Which number of layers gives SnO (P4/nmm) a band gap of 0.85 eV, within 0.10 eV? To find out, we calculate the band gap with LDA in SIESTA 5.4.2 at several settings. Only the settings 1, 2, 3 and 5 layers are open to calculation, and no values in between can be tried.

Starting at 5 layers, we find 0.00 eV. An extreme setting was used first, and it produced a value below what we want. The search can only go one way from there. The next run, with 3 layers, gives 0.28 eV. We moved in the right direction, but too little. The next run, further on at 2 layers, gives 0.82 eV. This meets the tolerance, and no further runs are needed.